**Reaching a wanted mean nearest-neighbour distance in ZnTe (wurtzite) by adjusting the biaxial strain in the (10-10) plane**

Our aim is to find the biaxial strain in the (10-10) plane at which ZnTe (wurtzite) has a mean nearest-neighbour distance of 2.608 Å, within 0.002 Å. To this end we carry out a series of PBEsol calculations in VASP 6.6.1. The calculations, however, can be carried out only at -2.4, -1.6, -0.8 and 0 %, so any answer has to come from among these settings.

Starting at -0.8 %, we obtain 2.618 Å. To correct a value that is too high, we use the fact that stretching a crystal usually moves its atoms apart. It points to -2.4 % as the next setting, for which we find 2.595 Å.

Fitting a straight line to the last two points, we expect the target at about -1.50 %, so the next run is at -1.6 %, the nearest available setting. It yields 2.607 Å. Since this is within the tolerance of the target, the search ends at this point.